Search among crystals of three elements for a target maximum zone-centre phonon frequency without LO shift

Target: maximum zone-centre phonon frequency without LO shift of 193.3 cm⁻¹, tolerance 20.0 cm⁻¹. Candidates: 11 crystals of three elements. Method: PET-MAD-S 1.6. Program: UPET. Calculations are made one candidate at a time.

Values of mean nearest-neighbour distance for all candidates are available from earlier calculations and are given in the table.

| candidate | structure | mean nearest-neighbour distance (Å) |
|---|---|---|
| CdSiPb | P6_3/mmc | 3.00 |
| LaZn3Si2 | P6/mmm | 2.67 |
| KSn2As2 | R-3m | 2.83 |
| Na2AuP | Cmcm | 2.68 |
| TiTaC2 | P4/mmm | 2.20 |
| SrGeF6 | Fm-3m | 1.88 |
| HfPtSi2 | Pmc2_1 | 2.54 |
| HfTa3Si4 | Pm | 2.49 |
| ZnGeTe2 | R-3m | 2.90 |
| Ir3WO8 | C2/m | 1.97 |
| MgZrN2 | P3m1 | 2.08 |

Among crystals of three elements, a larger mean nearest-neighbour distance has mostly gone with a lower maximum zone-centre phonon frequency without LO shift in earlier results. The next candidate is chosen on this basis. Starting with TiTaC2, the calculation yields a maximum zone-centre phonon frequency without LO shift of 572.0 cm⁻¹. Since the value exceeds the target, the search moves to a larger mean nearest-neighbour distance. ZnGeTe2, at 2.90 Å, gives 176.9 cm⁻¹. This is the crystal that was looked for. No further candidates are examined.